Among 11 crystals of space group I-42m, the aim was to find one with a volume per atom of 10.281 Å³ within 0.300 Å³. The volume per atom was calculated for one candidate at a time with rigid-ion Morse in LAMMPS. For all candidates, the mean atomic mass had been determined previously. The values are listed below.

```
candidate	mean atomic mass (u)
Ba6SiSnO10	62.82
BaCaZr2O6	45.59
Zr3TiO8	37.46
SrMgTi2O6	30.37
SrZrAl2O6	32.88
BaCaSn2O6	51.08
BaZrAl2O6	37.85
Zr3GeO8	39.52
Zr2GeSnO8	41.81
GeSn3O8	46.40
Ba6SiGeO10	60.26
```

Candidates were selected using the trend found earlier for crystals of space group I-42m: a higher mean atomic mass mostly came with a larger volume per atom.

The first candidate was BaZrAl2O6, for which the volume per atom came out as 10.827 Å³. Since the value exceeded the target, the next candidate had a lower mean atomic mass. This was Zr3TiO8 (37.46 u), which gave 11.199 Å³. The result for Zr3TiO8 moved away from the target, against the rule of thumb, so the mean atomic mass did not determine the outcome by itself. The search continued. As the last result was too high, the search moved to a lower mean atomic mass and took SrZrAl2O6 (32.88 u), giving 10.334 Å³. This crystal met the requirement, and the search ended after three runs.